## Which share of Ga replaced by In gives AlGa5Se6 (single layer) the band gap we want?

For AlGa5Se6 (single layer), the aim is a band gap of 2.43 eV, within 0.02 eV. The question is what share of Ga replaced by In gets there, and LAK calculations in VASP 6.6.1 answer it. The structures themselves come from an earlier relaxation with PBE. The search is confined to 0, 20, 60, 80 and 100 %, as these are the only settings at which runs can be made.

The first run, at 80 %, gives 2.38 eV. That is too low, and one run does not show which way to go, so a second run is made at 60 %. It gives 2.46 eV. The search ends without a match. The settings 60 % and 80 % are neighbours, and the target of 2.43 eV lies between their results, yet neither comes within the tolerance. The closer of the two is 60 %, with 2.46 eV, and a straight line between the two results reaches the target at about 67 %.